**Co3Ni4Cu3 (P3m1): setting the density by changing the biaxial strain in the (0001) plane**

This search looks for the biaxial strain in the (0001) plane at which the density of Co3Ni4Cu3 (P3m1) comes to 9.03 g/cm³, within 0.02 g/cm³. Each run uses r2SCAN in the unnamed plane-wave code. Only the values -2, -1, 0, +1 and +2 % can be sampled in the calculations.

The first run, at 0 %, gives 9.23 g/cm³. The value is too high at this point. We moved to +2 %, since stretching a crystal usually lowers its density. The new value is 8.98 g/cm³. Since the target falls between the values at 0 % and +2 %, the next run is at +1 %. It gives 9.10 g/cm³. The search stops here with no result within the tolerance. The neighbouring settings +1 % and +2 % bracket the target of 9.03 g/cm³. The closer one is +2 %, at 8.98 g/cm³. A linear estimate between them puts the target at about +1.6 %.